**Selecting among sulfur-doped crystals by change in volume per atom**

Here the aim is to find, among 13 sulfur-doped crystals, one with a change in volume per atom of 2.54 %, within 0.10 %. The calculations use PET-OMat-S in UPET 0.3.1 and cover one candidate at a time.

Earlier calculations give the distance to the site's neighbours for every candidate. They are listed below.

```
candidate    crystal structure                                                              defect  mean distance to neighbours (Å)
CdSiAs2                  I-42d                                           S-doped, cell of 32 atoms                             2.58
Al3GaIn3As7                R3m                                           S-doped, cell of 42 atoms                             2.56
B3PN2                       Cm                                           S-doped, cell of 36 atoms                             1.91
CdSe                  wurtzite                                           S-doped, cell of 36 atoms                             2.60
AlGa3P2N2                   Pm                                           S-doped, cell of 32 atoms                             2.38
In2Si2O7                  C2/m                                           S-doped, cell of 44 atoms                             2.09
Li2BrCl                   Imma                                           S-doped, cell of 32 atoms                             2.47
Nb4VSe8               P6_3/mmc                                           S-doped, cell of 26 atoms                             2.47
MgSiP2                   I-42d                                           S-doped, cell of 40 atoms                             2.31
Nb4AsP3                     Cc                                           S-doped, cell of 32 atoms                             2.57
TaNb3N4                  P-6m2                                           S-doped, cell of 32 atoms                             2.37
LiCl                      Immm  S-doped, +1.5% biaxial strain in the (110) plane, cell of 54 atoms                             2.35
AlGa2AsP2                 P3m1                                           S-doped, cell of 24 atoms                             2.49
```

Earlier work on sulfur-doped crystals gives a rule. A larger distance to the site's neighbours mostly means a smaller change in volume per atom. The search follows this rule.

S-doped Nb4VSe8 is the first candidate. Its change in volume per atom is -0.42 %. The result is too low. The next candidate is S-doped In2Si2O7, with a smaller distance to the site's neighbours of 2.09 Å. It gives 2.48 %. So this crystal meets the target of 2.54 %. The search stops.